# GaIn5Se5S (P3m1) and the strain along [1-100] under uniaxial stress needed for a target volume per atom

At which strain along [1-100] under uniaxial stress does the volume per atom of GaIn5Se5S (P3m1) reach 27.91 Å³, within 0.03 Å³? Calculations with PBE+D3(BJ) in GPAW answer this. Each candidate setting must come from this list: -1.5, 0, +1.5 and +3 %.

The first run, at 0 %, gives 27.73 Å³. So far the result is too low, and physics points the way: stretching a crystal usually gives it more volume. The search therefore tries +3 % and obtains 28.08 Å³.

Drawing a straight line through the two latest points puts the target near +1.5 %. At +1.5 %, the nearest setting we can use, the value is 27.91 Å³. The value falls inside the tolerance around the target, which ends the search after three runs.